### Selection of crystals of space group Im-3m by linear thermal expansion coefficient at 300 K

The question was which of 12 crystals of space group Im-3m had a linear thermal expansion coefficient at 300 K of 10.29 ×10⁻⁶/K, within 0.60 ×10⁻⁶/K. It was answered by PET-OMAD-S calculations in UPET 0.3.1, one candidate after another.

The shear modulus of each candidate was known from earlier calculations and is listed below.

| candidate | shear modulus (GPa) |
|---|---|
| ScZr3Ru4 | 79.9 |
| Mg4Ag3Au | 29.0 |
| Al4RhIr3 | 110.6 |
| TaW7 | 111.8 |
| Nb7Au | 51.0 |
| Al4RuOs3 | 108.4 |
| Al4Ni3Rh | 48.3 |
| Al4Ru3Os | 102.1 |
| Ta7W | 24.8 |
| Mg4TlAg3 | 21.2 |
| Mg4AuRh3 | 52.9 |
| Al4NiRh3 | 74.2 |

Among crystals of space group Im-3m, a higher shear modulus mostly went with a smaller linear thermal expansion coefficient at 300 K in earlier results, and the search made use of this.

Mg4Ag3Au was taken as the first candidate. Its linear thermal expansion coefficient at 300 K was 22.26 ×10⁻⁶/K.

The result was above the target, and the next candidate was chosen with a higher shear modulus. This was Al4Ru3Os (102.1 GPa), which gave 7.85 ×10⁻⁶/K.

From the last two results, a straight line pointed to a shear modulus of about 89.7 GPa. The remaining crystal closest to this was ScZr3Ru4, with 79.9 GPa. Its result was 7.53 ×10⁻⁶/K.

For ScZr3Ru4, the value moved the wrong way despite the rule of thumb, which showed that the shear modulus was not the only factor. The search was continued. Since the value was too low, Mg4AuRh3 was calculated next, as its shear modulus of 52.9 GPa was lower. The result was 13.64 ×10⁻⁶/K.

A linear estimate from the last two results placed the target near a shear modulus of 67.7 GPa. The closest remaining candidate was Al4NiRh3, at 74.2 GPa, which gave 10.50 ×10⁻⁶/K.

This crystal met the target of 10.29 ×10⁻⁶/K and was therefore the one sought.